This entry searches for the biaxial strain in the (0001) plane at which CdSnO3 (R32) has a minimum optical phonon frequency of 72.11 cm⁻¹, within 0.60 cm⁻¹. All runs use PBEsol in the unnamed plane-wave code. Runs are available only at -3, -1.5, 0, +1.5 and +3 %.

First run: 0 %, giving 80.09 cm⁻¹. The result is too high. One point does not give a direction. So the next run is at -1.5 %, giving 82.94 cm⁻¹. A linear estimate from the last two runs puts the target at about +4.2 %. The next run is at +3 %, the nearest setting. Result: 71.99 cm⁻¹. This is within the tolerance. The search ends.